## Selection among crystals of three elements by formation energy

Candidates: 13 crystals of three elements. The formation energy of each is calculated in turn with PBE+U in VASP until one reaches -1.609 eV/atom within 0.090 eV/atom.

Each candidate's mean atomic mass is available in advance, as listed:

```
candidate   structure  mean atomic mass (u)
Gd2Ga12Ni      P4/nbm                  80.7
GdMg2Ag9     P6_3/mmc                  98.1
Eu2Ga10Co3     P4/mbm                  78.5
Fe2As3O10      P2_1/m                  33.1
EuSiAs           Pnma                  85.0
Eu6Co6P17       I-43m                  61.8
CaMn5O8            C2                  31.6
EuHo2O4          Pnma                  78.0
Tl6CoO4      P4_2/nmc                 122.7
Na5CoO4        Pmn2_1                  23.8
EuIn2Ni9       P4/mbm                  75.8
K4V2O7           C2/m                  28.5
EuZn4Co          Pmma                  78.7
```

For crystals of three elements, earlier results show that those with a higher mean atomic mass mostly have a higher formation energy. The next candidate is chosen on this basis.

Starting with EuSiAs, the calculated formation energy is -0.533 eV/atom. Since the value exceeds the target, Eu6Co6P17 is chosen next for its lower mean atomic mass of 61.8 u. Result: -0.656 eV/atom. The last value is too high. Moving to a lower mean atomic mass, the next candidate is Fe2As3O10, with 33.1 u. It gives -1.639 eV/atom. This crystal is the one sought. The search is complete.